Among 11 crystals that contain indium, one with a formation energy of -0.806 eV/atom is wanted. Results within 0.030 eV/atom count as a match. The formation energy comes from r2SCAN calculations in VASP, done for one candidate after another. Earlier calculations give the mean nearest-neighbour distance for every candidate. We collect them in the following table.

```
candidate   structure  mean nearest-neighbour distance (Å)
In4SbAsP2        Pmm2                                 2.63
Al5InSbAs5         Pm                                 2.49
YGaIn2N4           Pm                                 2.07
Al2InSbAs2       P3m1                                 2.55
AgInTe2        P4/mmm                                 2.98
InAgSn           P3m1                                 2.89
AlInP2           P3m1                                 2.41
GaInCdS4         P222                                 2.36
Al3InBi3As         Cm                                 2.64
KInTe2         I4/mcm                                 3.05
InAsO4         P3_121                                 1.76
```

We use a trend to guide the search. For crystals that contain indium, earlier results link a larger mean nearest-neighbour distance to a higher formation energy in most cases.

For the first run, I chose Al5InSbAs5. Its calculated formation energy is -0.502 eV/atom. The value lies above the target. A crystal with a smaller mean nearest-neighbour distance is therefore next. This is GaInCdS4, at 2.36 Å. The result is -0.801 eV/atom. The target of -0.806 eV/atom is met within the tolerance. The search over crystals took two runs.